## Locating the strain along [010] under uniaxial stress at which PtRh2Mo (Pmm2) attains a prescribed mean nearest-neighbour distance

The question here is at which strain along [010] under uniaxial stress the mean nearest-neighbour distance of PtRh2Mo (Pmm2) reaches 2.685 Å, within 0.002 Å, and calculations with r2SCAN in VASP are used to answer it. At our disposal are runs at the settings 0, +0.75, +1.5 and +2.25 % and at no others, and it is within this set that the answer has to be found.

The search opens with a run at +1.5 %, which gives 2.705 Å. It is known that stretching a crystal usually moves its atoms apart. With the current value too high, this fixes the side on which the search must continue, and the run with 0 % returned 2.684 Å.

The result falls within the tolerance of the target, and the search is complete after two runs. An interpolation between the runs places the point of exactly 2.685 Å at about +0.071 %.